The aim here is to find the share of Si replaced by Bi at which the lattice parameter a of Si4GeSn3 (P2) reaches 5.91 Å within 0.02 Å, using PBE calculations in the unnamed code. Runs are available at 0, 6.25, 12.5 and 25 % and at no other settings, which means the setting in question can only be one of these.

A first calculation at 6.25 % yields 5.99 Å.

Being too high, this value calls for a second run to settle the direction, made at 0 % and giving 5.92 Å. The run at 0 %, with 5.92 Å, meets the target of 5.91 Å, and the search ends after two runs.